**Searching crystals of space group P-6m2 for a chosen minimum direct gap**

The question is which of 8 crystals of space group P-6m2 reaches a minimum direct gap of 0.50 eV, to within 0.08 eV. Each candidate is calculated separately with r2SCAN+rVV10, using VASP 6.6.1. All structures had first been relaxed with r2SCAN. The properties were then calculated with another method. We already know the mean atomic mass of each candidate. These values are listed here.

| candidate | mean atomic mass (u) |
|---|---|
| KHgCO3F | 45.53 |
| Mg2ZnO3 | 27.00 |
| GaInN2 | 53.14 |
| KCdCO3F | 32.93 |
| YGaIn2O6 | 48.43 |
| La2HfSe2N2 | 91.75 |
| Al2CO | 20.49 |
| KZnCO3F | 26.21 |

Among crystals of space group P-6m2, a higher mean atomic mass mostly goes with a smaller minimum direct gap, as earlier results show. We use this to choose among the candidates.

We start with La2HfSe2N2, which gives 0.25 eV.

This is too low, so the next candidate should have a lower mean atomic mass. We take GaInN2, whose mean atomic mass is 53.14 u. It gives 0.55 eV.

So the answer is GaInN2, with 0.55 eV, found after two runs.